Dependence of the change in volume per atom of HfNb3N4 (R-3m) on the pressure

The aim is to find the pressure at which the change in volume per atom of HfNb3N4 (R-3m) reaches -1.19 %, within 0.09 %. Calculations with PBEsol in Quantum ESPRESSO are used to answer this. Calculations are available only at the settings 2, 4, 6 and 8 GPa.

The search begins at 6 GPa, where the result is -1.80 %. The first result falls short of the target. To learn which way the value changes, a second run is made at 2 GPa, and it yields -0.61 %. From the last two runs, a linear estimate puts the target at roughly 3.9 GPa. At 4 GPa, the nearest setting available, the result is -1.21 %. This is close enough to the target of -1.19 %, and the search stops.